# Matching a target density within crystals of space group P4/mmm that contain oxygen

Among 15 crystals of space group P4/mmm that contain oxygen, I look for one whose density is 9.0 g/cm³ within 0.2 g/cm³. Each candidate gets its own PBEsol calculation in GPAW 26.7.0.

Below, each candidate is listed with its mean atomic mass, which I already have.

\begin{tabular}{lr}
\hline
candidate & mean atomic mass (u) \\
\hline
Sr2SO & 55.8 \\
Sr2FeSnO6 & 44.6 \\
HfPbSO2 & 89.9 \\
FeSnPb2O6 & 68.5 \\
YMgNO & 35.8 \\
CdCuO2 & 52.0 \\
CaTaNO2 & 53.4 \\
Ca2NbBiO6 & 47.8 \\
CsLaNb2O7 & 51.8 \\
TaHO2 & 53.5 \\
FePb2BiO6 & 77.5 \\
TiAl2PbO6 & 40.5 \\
Ir2Pb2O5 & 97.6 \\
SrTi2PbO6 & 48.7 \\
Ba2TiRuO6 & 52.0 \\
\hline
\end{tabular}

For crystals of space group P4/mmm that contain oxygen, earlier results link a higher mean atomic mass to a higher density in most cases. I pick candidates with this in mind.

For CdCuO2, the first candidate, the density comes out as 7.7 g/cm³. Too low, so I move to a higher mean atomic mass and pick FeSnPb2O6 (68.5 u). The result is 9.1 g/cm³. With this crystal the search is complete after two runs.